Among 9 crystals of space group Cmmm that contain fluorine, one is wanted with a minimum direct gap of 1.2 eV, give or take 0.2 eV. The minimum direct gap comes from PBEsol calculations in SIESTA 5.4.2, run for one candidate at a time.

The mean nearest-neighbour distance of each candidate comes from earlier calculations and is collected in the following table.

| candidate | mean nearest-neighbour distance (Å) |
|---|---|
| Ca3PbF8 | 2.3679 |
| Na2YSe2F | 2.5684 |
| Ca3MgF8 | 2.2473 |
| ZnCdF4 | 2.0663 |
| Na2YTe2F | 2.7093 |
| Y2PF3 | 2.2561 |
| MgZnF4 | 2.0136 |
| Na2YS2F | 2.4884 |
| CaZnF4 | 2.0681 |

For crystals of space group Cmmm that contain fluorine, earlier results point to a simple pattern: the mean nearest-neighbour distance and the minimum direct gap tend to move in opposite directions. A larger mean nearest-neighbour distance mostly means a smaller minimum direct gap, and the choice follows from that.

The first candidate is MgZnF4, and its minimum direct gap comes out as 5.1 eV.

Too high. Moving to a larger mean nearest-neighbour distance, the next choice is Ca3PbF8 (2.3679 Å), which yields 5.0 eV.

That is too high, so the next candidate has a larger mean nearest-neighbour distance: Na2YTe2F, with 2.7093 Å. It gives 1.2 eV.

That is close enough to 1.2 eV, which makes this the crystal the search was after.